## Finding a crystal with a given longitudinal speed of sound among crystals that contain potassium

Calculations with MACE-MPA-0 in MACE 0.3.16 were run on 10 crystals that contain potassium, one at a time, to find one whose longitudinal speed of sound reached 5.678 km/s within 0.200 km/s. Known beforehand, the mean atomic mass of each candidate is listed below.

| candidate | structure | mean atomic mass (u) |
|---|---|---|
| KSrNbSbO6 | F-43m | 43.7 |
| KGdTe2 | R-3m | 112.9 |
| KDyTe2 | R-3m | 114.2 |
| KTlI2 | P4/mmm | 124.3 |
| K2TaVO6 | Amm2 | 40.6 |
| KNa2PS4 | I-42m | 30.5 |
| K3NaTe2O6 | P-3 | 41.0 |
| K2TaI6 | Fm-3m | 113.4 |
| KLaZr2O6 | P4/mmm | 45.6 |
| KBa2Ta3O9 | P-3m1 | 66.7 |

Among crystals that contain potassium, a higher mean atomic mass had mostly gone with a lower longitudinal speed of sound in earlier results. The search was steered by this.

1. The first crystal calculated was KGdTe2, with a result of 3.065 km/s.
2. Below target, so the search went to KLaZr2O6, whose mean atomic mass of 45.6 u is lower. Result: 7.196 km/s.
3. From a straight line through the last two points, the target lay at a mean atomic mass of about 70.3 u. KBa2Ta3O9, at 66.7 u, was the closest match left, and it gave 5.900 km/s.

The search ended without a match. The results so far and the rule guiding the search indicated that the wanted crystal should have a mean atomic mass between 66.7 u and 112.9 u, but none of the untried candidates fell in that range. The closest result was that of KBa2Ta3O9, at 5.900 km/s.